**A target transverse speed of sound among crystals of space group I4/mmm that contain ruthenium**

Our target is a transverse speed of sound of 3.019 km/s, within 0.030 km/s, among 11 crystals of space group I4/mmm that contain ruthenium. The transverse speed of sound is calculated one crystal at a time with MACE-MPA-0 in MACE.

Earlier calculations give us the volume per atom of every candidate, listed below.

| candidate | volume per atom (Å³) |
|---|---|
| Ca3Ru2O7 | 12.601 |
| V7Ru | 13.457 |
| Ti2RuMo2 | 15.485 |
| Al6Cu2Ru | 16.510 |
| Al2CoRu | 12.655 |
| Ba3Ru2O7 | 14.903 |
| Cr4FeRu3N2 | 10.940 |
| Ti3Ru2 | 14.854 |
| Cr4Fe3RuN2 | 10.536 |
| Ni3Ru4 | 12.826 |
| Al3Ru4Mo | 14.001 |

The choice is guided by earlier results for crystals of space group I4/mmm that contain ruthenium, in which those with a larger volume per atom mostly have a lower transverse speed of sound.

First up is V7Ru, with a transverse speed of sound of 3.076 km/s.

The value is too high. Going to a larger volume per atom, the next candidate is Al3Ru4Mo at 14.001 Å³, giving 3.860 km/s.

For Al3Ru4Mo, the value went the wrong way despite the rule of thumb. Clearly the volume per atom does not decide everything, and the search continues. Since the result is above the target, we pick Al6Cu2Ru, with a larger volume per atom of 16.510 Å³. Result: 3.016 km/s.

That matches 3.019 km/s within the tolerance, so this crystal is our answer.